The aim was a mean nearest-neighbour distance of 1.941 Å for GaN (wurtzite), with a tolerance of 0.002 Å, reached by varying the strain along [0001] under uniaxial stress. All runs were done in UPET at the PET-OMAD-S level. Runs were available for -3, -2, -1 and 0 %, and only for these.

At 0 %, the starting point, the result was 1.946 Å.

−1 % was run next and gave 1.944 Å. It lay on the side indicated by physics, since stretching a crystal usually moves its atoms apart and the value so far had been too high.

Since the last step had not gone far enough, the search continued to −3 %. The result was 1.928 Å.

At −2 %, between −3 % and −1 %, where the target had been bracketed, the result was 1.935 Å.

The search ended without a setting within the tolerance. Settings −2 % and −1 %, which were neighbours, gave results on either side of 1.941 Å. −1 % came closest with 1.944 Å. Linear interpolation between them placed the target at about −1.3 %.